### Search over pressure for a target mean nearest-neighbour distance in BaSrZr2O6 (Fm-3m)

Calculations with PBEsol in Quantum ESPRESSO 7.5 were used to determine at which pressure the mean nearest-neighbour distance of BaSrZr2O6 (Fm-3m) comes to 2.2177 Å, within 0.0030 Å. Runs are available at 0, 4, 8 and 16 GPa and at no other settings, which means the setting in question can only be one of these.

The search begins at 0 GPa, where the result is 2.2516 Å. It is known that pressure usually brings the atoms closer together. With the current value too high, this pointed the search toward 4 GPa, and the run there gave 2.2343 Å. Drawing a straight line through the two most recent points puts the target at roughly 7.8 GPa, and the run at 8 GPa, the nearest available setting, yields 2.2186 Å. This lies within the tolerance, so the search ends here after three runs.

The table below lists every run described above, in the order in which it was carried out.

```
pressure (GPa)  mean nearest-neighbour distance (Å)
0                                            2.2516
4                                            2.2343
8                                            2.2186
```